### Setting the band gap of Li2TaSbO6 (R3): a search over pressure

At which pressure does the band gap of Li2TaSbO6 (R3) reach 3.07 eV, within 0.02 eV? This is answered with PBE calculations in VASP. Runs are available only at 0, 3, 6, 9 and 12 GPa.

First run, at 0 GPa: 2.96 eV.

The first run used the setting at one end of the range, and its value came out too low. That leaves only the settings on one side, so 6 GPa is tried next. It gives 3.16 eV.

A straight line through the last two runs reaches the target at about 3.3 GPa. The nearest available setting, 3 GPa, gives 3.07 eV.

The result lies within tolerance. Total: three runs.